The aim is to find the share of Cu replaced by V that brings the density of states near the Fermi level of Al2Cu (I4/mcm) to 0.32 states/eV per atom, within 0.01 states/eV per atom. Each run is an HSE06 calculation in the unnamed code. For reference, the available settings are 0, 6.25, 12.5 and 25 %, and no others.

The first run, at 0 %, gives 0.29 states/eV per atom. Since the first run already used the outermost setting and fell short, only one side of the range is left to try. With 12.5 %, the value comes out at 0.34 states/eV per atom. A linear estimate based on the two most recent runs points to about 7.5 %. Running at the nearest setting, 6.25 %, gives 0.32 states/eV per atom. This lies within the tolerance, so the search ends after three runs.

For reference, the runs above are collected below in the order they were made.

| share replaced (%) | DOS within 0.4 eV of the Fermi level (states/eV per atom) |
|---|---|
| 0 | 0.29 |
| 12.5 | 0.34 |
| 6.25 | 0.32 |